Pressure as a means of setting the Fermi velocity of CoNiTe2 (P-3m1)

At which pressure does the Fermi velocity of CoNiTe2 (P-3m1) come to 3.52 ×10⁵ m/s, within 0.02 ×10⁵ m/s? This question is addressed by PBE calculations performed with Quantum ESPRESSO 7.5. The search is restricted to the discrete settings 0, 5, 10 and 20 GPa.

The search begins at 0 GPa, where the value is 3.26 ×10⁵ m/s.

The starting setting lay at the end of the available range and produced a value that was too low. Only settings on one side are thus admissible, and 10 GPa, tested next, gives 3.51 ×10⁵ m/s. At 10 GPa, the value of 3.51 ×10⁵ m/s lies within tolerance, concluding the search after two runs.